Goal: a band gap of 4.36 eV, within 0.10 eV, among 12 crystals that contain sulfur. One candidate per run, calculated with G0W0@PBEsol in VASP. Structure relaxation was done separately, with LDA. Candidates and their known mean atomic mass:

| candidate | mean atomic mass (u) |
|---|---|
| Al2CS (R3m) | 24.5 |
| Li3PSe2S2 (Fmm2) | 34.2 |
| IrSbS (Pmn2_1) | 115.3 |
| MgHgS2 (R3m) | 72.3 |
| Li3PS4 (I-42m) | 22.5 |
| SiGeSe2S2 (C2) | 53.8 |
| K2PtSeS (Pmmm) | 76.9 |
| K2PtS2 (Immm) | 67.5 |
| MgZnSeS (P3m1) | 50.2 |
| AlGa2InS6 (R3) | 47.4 |
| NbIrS (Pmn2_1) | 105.7 |
| ZrHf2TiS8 (P-42m) | 62.7 |

Earlier results for crystals that contain sulfur indicate that those with a higher mean atomic mass mostly have a smaller band gap, and the search uses this. Starting with ZrHf2TiS8, the result is 1.20 eV. Next, with a lower mean atomic mass: Li3PS4 (22.5 u), giving 4.41 eV. This crystal is the one sought, and the search ends.